The aim was to find the share of N replaced by P at which LaN (rock salt) attained a density of 5.193 g/cm³ within 0.080 g/cm³. Calculations were performed with PET-OMAD-S in UPET 0.3.1. Only the settings 0, 25, 50, 75 and 100 % were available for the calculations.

At 50 %, the initial run resulted in 5.838 g/cm³. The result exceeded the target. Since one run could not indicate the direction, a further run followed at 75 %, which gave 5.494 g/cm³. A linear estimate based on the last two runs gave about 97 %, and the next calculation was made at the nearest setting, 100 %. It gave 5.237 g/cm³. This value fell within the tolerance, so the search was concluded after three runs.